**Crystals that contain germanium with a prescribed minimum direct gap**

Calculations with PBE in CP2K, done one candidate at a time, are used to find which of 13 crystals that contain germanium has a minimum direct gap of 0.39 eV within 0.05 eV.

The table lists the volume per atom for each candidate, known from earlier calculations.

| candidate | structure | volume per atom (Å³) |
|---|---|---|
| Si3Ge | Imm2 | 21.18 |
| In4GeO8 | C2/m | 14.23 |
| HfSiGePbO8 | P2 | 11.02 |
| Si7Ge | R3m | 20.79 |
| YNbSiGeO8 | I-4m2 | 11.81 |
| GeSn5O6 | Cm | 18.83 |
| Si5Ge | I-4m2 | 20.92 |
| Mg6SiGe2 | Immm | 22.31 |
| Si2GePbO8 | P3 | 18.75 |
| Ge2PbC3 | P3m1 | 14.64 |
| SiGe | P2_1/m | 22.09 |
| MgGeC2N4 | C2/m | 12.60 |
| YGeSbS4 | I-4m2 | 23.98 |

For crystals that contain germanium, earlier results show that the minimum direct gap is mostly smaller where the volume per atom is larger. This rule guides which candidate comes next.

Starting with GeSn5O6 gives 1.27 eV. Since the result exceeds the target, YGeSbS4 follows, its volume per atom being larger at 23.98 Å³. The result is 0.29 eV. Linear estimate: a volume per atom near 23.45 Å³. The closest remaining candidate is Mg6SiGe2, at 22.31 Å³, with a result of 0.41 eV. That value meets the target of 0.39 eV, so this crystal is the one looked for.